## Setting the change in volume per atom of TaNbO5 (I4mm) by varying the pressure

The aim is a change in volume per atom of −3.94 % for TaNbO5 (I4mm), within 0.20 %. The pressure required is searched for with PBEsol in CP2K 2026.2. No settings other than 2, 4, 6 and 8 GPa were considered in the runs.

At 8 GPa, the first run yields −5.16 %. The first run was made at the extreme setting and gave a value that is too low, so only settings on one side remain. The next run, at 4 GPa, gives −2.66 %. The target is estimated at about 6.0 GPa by a straight line through the last two points. A run at 6 GPa, the nearest available setting, gives −3.92 %. The target is thus met within the tolerance after three runs.